The pressure is varied until the volume per atom of MoTe4Br (P-1), calculated with PBE+D3(BJ) in VASP 6.6.1, lies within 0.200 Å³ of 27.220 Å³. The choice is limited to 0, 1, 2 and 4 GPa, since runs are possible only there.

The search starts at 0 GPa, which gives 29.014 Å³.

The value so far is too high. Since pressure lowers the volume per atom, the next setting is 1 GPa, which gives 27.985 Å³.

The last two runs, joined by a straight line, point to about 1.7 GPa. At 2 GPa, the nearest available setting, the value is 27.190 Å³.

This is within the tolerance, so the search ends after three runs.

The complete set of runs, in chronological order, is given in the table.

```
pressure (GPa)  volume per atom (Å³)
0                             29.014
1                             27.985
2                             27.190
```